Search among crystals of four elements for a crystal with a set density

It is to be found which of 12 crystals of four elements reaches a density of 6.027 g/cm³ to within 0.200 g/cm³. For this, PW91 calculations in Quantum ESPRESSO are run on one candidate at a time.

Known values of the mean atomic mass are available for every candidate, as listed here.

| candidate | mean atomic mass (u) |
|---|---|
| K2Na2PCl (Pmn2_1) | 31.8 |
| CaLi2GeO4 (I-42m) | 23.8 |
| Ba2CaWO6 (I4/m) | 59.5 |
| Li2NbBiO6 (R-3) | 41.2 |
| HfTiCN (P4/mmm) | 63.1 |
| Zr2HfCN2 (P-3m1) | 66.8 |
| Y3BePS4 (P-43m) | 48.3 |
| Zr2WMoN4 (P-6m2) | 64.8 |
| Ba2YNbO6 (Fm-3m) | 55.2 |
| Zn2PbSbP (P4mm) | 98.1 |
| YSc2InN4 (Pmm2) | 43.7 |
| HfTi2CN2 (P-3m1) | 52.4 |

Earlier results for crystals of four elements show that those with a higher mean atomic mass mostly have a higher density. This trend is used to guide the choice of candidates.

A first calculation was made for HfTiCN, giving 9.453 g/cm³.

Since the result was too high, K2Na2PCl was chosen next for its lower mean atomic mass of 31.8 u. A value of 1.790 g/cm³ was obtained.

Drawing a straight line through the last two results gives a mean atomic mass of about 49.1 u for the target. Among those left, Y3BePS4 (48.3 u) is nearest, and it yielded 3.559 g/cm³.

The value is too low. The search moves to a higher mean atomic mass. For Ba2CaWO6, with 59.5 u, the result is 6.559 g/cm³.

A straight line through the last two results puts the target at a mean atomic mass of about 57.5 u. Of the remaining candidates, Ba2YNbO6 comes nearest (55.2 u), and it gave 5.974 g/cm³.

The target of 6.027 g/cm³ is met by this crystal, so the search is ended here.